For MoTe2 (P6_3/mmc), which biaxial strain in the (0001) plane gives a strain normal to the plane of −0.6 %, within 0.1 %? We answer this with calculations in CP2K, using LDA. Calculations can be run only at the following settings: -2, -1, +1 and +2 %.

The search starts at +2 %. The result there is −1.1 %. As things stand the result is too low. We know that a crystal that is stretched in a plane usually gets thinner across it, and this points towards −1 %. That setting gives 0.6 %.

From the last two runs, a linear estimate places the target near +1.1 %. The run at +1 %, the nearest available, yields −0.6 %. That is close enough to the target to count, and the search ends here.